Finding the pressure that gives AlCu3 (Fm-3m) a wanted lattice parameter a

The question here concerns AlCu3 (Fm-3m): what pressure brings its lattice parameter a to 5.63 Å, give or take 0.01 Å? Calculations with PET-MAD-S 1.6, carried out in UPET 0.3.1, provide the answer. The settings available for the runs are limited to 0, 5, 10, 15 and 20 GPa.

We begin at 0 GPa, where the calculation yields 5.78 Å. The result up to this point is too high. It is known that pressure usually shortens the lattice parameters, so the setting has to be shifted accordingly, and with 10 GPa the calculation gives 5.66 Å. Moving further in the same direction, to 15 GPa, follows from the last step having come up short. The result there is 5.61 Å. No available setting reaches the target. The two neighbouring settings 10 GPa and 15 GPa bracket 5.63 Å, yet both results miss it by more than the tolerance. Of these, 15 GPa comes closest with 5.61 Å, and a linear interpolation places the target at about 13.0 GPa.